**Setting the mean nearest-neighbour distance of YAlO3 (cubic perovskite) by adjusting the pressure**

This page records a search for the pressure at which the mean nearest-neighbour distance of YAlO3 (cubic perovskite) comes to 1.9824 Å, with a tolerance of 0.0010 Å. All runs use r2SCAN in GPAW. The set of possible runs is fixed: 0, 2.5, 5 and 7.5 GPa.

At 0 GPa, the first value obtained is 1.9964 Å. The current value is too high. It is known that pressure usually brings the atoms closer together, so 5 GPa is the sensible next step. The run at 5 GPa gives 1.9820 Å. The result lies within the tolerance, which ends the search after two runs.